The aim was to find the biaxial strain in the (001) plane for which the maximum zone-centre phonon frequency without LO shift of SrCa2F6 (I4/mmm) equals 431.82 cm⁻¹ within 1.00 cm⁻¹. All runs used r2SCAN+D3(BJ) in the unnamed plane-wave code. Calculations are available only at the following settings: -2, -1, 0, +1 and +2 %.

The search started at 0 % with a result of 416.71 cm⁻¹. As the result lies below the target and a single run does not indicate which way to proceed, we tried -1 %, which gives 423.75 cm⁻¹.

A straight line through the last two runs reaches the target at about -2.1 %. The nearest available setting, -2 %, gives 431.19 cm⁻¹. The result is within the tolerance, so no further runs were required.

All of the calculations discussed in this section are listed below in the order of execution.

| strain (%) | max. phonon at Γ, no LO shift (cm⁻¹) |
|---|---|
| 0 | 416.71 |
| -1 | 423.75 |
| -2 | 431.19 |